# Matching a wanted maximum zone-centre phonon frequency without LO shift within a set of crystals of three elements

The task is to find, among 12 crystals of three elements, one whose maximum zone-centre phonon frequency without LO shift is 232 cm⁻¹, within 40 cm⁻¹. Candidates are calculated one after another with LDA in CP2K.

For each candidate, the mean nearest-neighbour distance from earlier calculations is listed here.

| candidate | mean nearest-neighbour distance (Å) |
|---|---|
| La2I3Br3 (Amm2) | 3.0836 |
| Al2GaSb3 (I-4m2) | 2.6341 |
| Ni2AsP (P-6m2) | 2.3329 |
| Rb4TiSe4 (P-43m) | 2.8164 |
| ZrAlB4 (Pmmm) | 1.9634 |
| YHSe (P-6m2) | 2.4080 |
| YAlN2 (P-6m2) | 2.1359 |
| Tl3Br2Cl (P-6m2) | 3.1784 |
| KLaS2 (R-3m) | 2.9442 |
| ScB2N3 (P6_3/mcm) | 1.5391 |
| Si6GeSn (R3m) | 2.3793 |
| Si6SnC (R3m) | 2.1415 |

Earlier results for crystals of three elements show that those with a larger mean nearest-neighbour distance mostly have a lower maximum zone-centre phonon frequency without LO shift. We use this to guide the choice. The calculation for Rb4TiSe4, our first candidate, gives a maximum zone-centre phonon frequency without LO shift of 341 cm⁻¹. The value is above the target. A larger mean nearest-neighbour distance is therefore sought, and KLaS2 (2.9442 Å) is calculated next, giving 246 cm⁻¹. The result is close enough to 232 cm⁻¹, so we have found the crystal we were after.